Here is how I looked for the biaxial strain in the (0001) plane that brings the mean nearest-neighbour distance of ZrMoTeSe3 (P3m1) to 2.678 Å, within 0.001 Å. All runs used optB88-vdW in CP2K. The setup allows runs at -2.4, -1.6, -0.8 and 0 %, but not at any other setting.

At 0 %, the first result was 2.686 Å. With the current value too high, and given that stretching a crystal usually moves its atoms apart, the sensible next step was −0.8 %. It produced 2.681 Å. A linear estimate from the last two runs gives about −1.28 %. Running at −1.6 %, the nearest setting available, gave 2.677 Å. Since that falls inside the tolerance, no further runs were needed. In total it took three runs.